The aim is a crystal among 9 crystals of space group F-43m whose shear modulus is 24.0 GPa, within 5.0 GPa. The shear modulus is obtained with PBEsol in Quantum ESPRESSO for one candidate after another.

Earlier calculations give the volume per atom for every candidate, as listed below.

| candidate | volume per atom (Å³) |
|---|---|
| Mg4SiPbO8 | 10.8 |
| Li2InAu | 16.6 |
| Si4GePbN8 | 9.6 |
| TiSi4GeN8 | 9.0 |
| BaSrNbAlO6 | 12.2 |
| MgGa4CdO8 | 11.0 |
| HfAl2Ru | 15.5 |
| LiAgPtSn | 16.3 |
| TiAl2Ru | 14.1 |

For crystals of space group F-43m, earlier results link the volume per atom to the shear modulus: where the volume per atom is larger, the shear modulus is mostly lower. The choice of candidates follows this.

The search starts with Si4GePbN8, which gives 159.4 GPa.

Too high, so the search moves to a larger volume per atom. Li2InAu, with 16.6 Å³, gives 22.7 GPa.

This crystal satisfies the target, and no further candidates are needed.